At which biaxial strain in the (001) plane does the volume per atom of NbGe2 (I4/mmm) reach 16.469 Å³, within 0.040 Å³? I answered this with r2SCAN+D3(BJ)-ATM+SOC calculations in the unnamed plane-wave code. I have -1.5, -0.75, 0, +0.75 and +1.5 % to choose from when setting up runs, and nothing in between.

Starting at 0 %, I get 16.078 Å³. The result so far is too low. Since stretching a crystal usually gives it more volume, I moved to +0.75 %, which gives 16.267 Å³. The linear estimate from the last two points is about +1.55 %. I ran the closest available setting, +1.5 %, and got 16.457 Å³. This lies within the tolerance, which ends the search after three runs.